Using PBEsol in VASP, we calculate the density of 12 crystals that contain carbon one after the other until one reaches 11.87 g/cm³ within 0.40 g/cm³.

For every candidate the mean atomic mass is already known. The table gives it.

| candidate | mean atomic mass (u) |
|---|---|
| Ti2V2WC5 (R-3m) | 44 |
| ScTi3C4 (Cmmm) | 30 |
| CuAg2SeC3S2N3 (Cm) | 42 |
| Ta2GeC (R-3m) | 112 |
| TiTaCN (R3m) | 64 |
| Si7Ge3SnC5 (Pm) | 37 |
| HfTiNb2C4 (R3m) | 58 |
| GeCO4 (P2_1) | 25 |
| Ta3NbC3 (R3m) | 96 |
| Ta2Nb2CN2 (Pmm2) | 84 |
| Zr5AlSiC3 (R3m) | 55 |
| V2GeC (P6_3/mmc) | 47 |

Earlier results for crystals that contain carbon show that those with a higher mean atomic mass mostly have a higher density. This guides the choice of candidates. We begin with Ta3NbC3, which gives 13.12 g/cm³. Since the result exceeds the target, the next candidate has a lower mean atomic mass. We take Ta2Nb2CN2 (84 u) and find 11.77 g/cm³. The crystal therefore satisfies the condition, and the search stops here.